For Rh5B4 (P6_3/mmc), the biaxial strain in the (10-10) plane is sought at which the density equals 9.60 g/cm³ to within 0.01 g/cm³. The calculations employ PBEsol and were run in Quantum ESPRESSO. The available settings are limited to -1.2, 0, +1.2 and +2.4 %, and calculations at intermediate values are not possible.

The initial run was made at 0 % and produced 9.70 g/cm³.

Because stretching a crystal usually lowers its density, a value that is too high indicates which side of the range to pursue. The run at +1.2 % was chosen on that basis and yields 9.60 g/cm³. The tolerance is met, and the search is accordingly closed.